## Screening crystals that contain sulfur by band gap

I look for a band gap of 1.9 eV, within 0.1 eV, among 8 crystals that contain sulfur. Each candidate is calculated separately with HLE17 in VASP. The geometries come from an earlier HSE06+D3 relaxation. The mean atomic mass is known in advance for all candidates:

| candidate | mean atomic mass (u) |
|---|---|
| P2Te2S (R-3m) | 70 |
| PdPt3S8 (R-3m) | 79 |
| Mg2Al2Te2S3 (P-3m1) | 50 |
| Mg2In2Te2S3 (P-3m1) | 70 |
| ZrS2 (CdI2 type) | 52 |
| Mg2Ga2Te2S3 (P-3m1) | 60 |
| Sc2Te2S (R-3m) | 75 |
| H3C4S (P2_1/c) | 10 |

I rely on a trend seen in earlier results for crystals that contain sulfur: a higher mean atomic mass usually means a smaller band gap. I begin with P2Te2S and get a band gap of 0.6 eV. Too low a result was obtained, and the next candidate, Mg2Al2Te2S3, was picked for its lower mean atomic mass of 50 u. Its result is 3.0 eV. A straight line through the last two results puts the target at a mean atomic mass of about 59 u. Of those left, Mg2Ga2Te2S3 comes nearest, at 60 u. It gives 1.9 eV. This is the crystal I was looking for.